At which biaxial strain in its plane does the band gap of MgSn3O4 (single layer) reach 2.52 eV, within 0.01 eV? Calculations with PBEsol in Quantum ESPRESSO 7.5 are used to answer this question. Within this study, a crystal can be computed at -0.75, 0, +0.75 and +1.5 % only.

The first run, at 0 %, gives 2.62 eV. Because the value is above the target and its trend is not yet known, the next run is placed at +0.75 %. It gives 2.58 eV.

A straight line through the previous two results meets the target at approximately +1.88 %. Running at the nearest available setting, +1.5 %, gives 2.52 eV. The result falls within the tolerance, which concludes the search.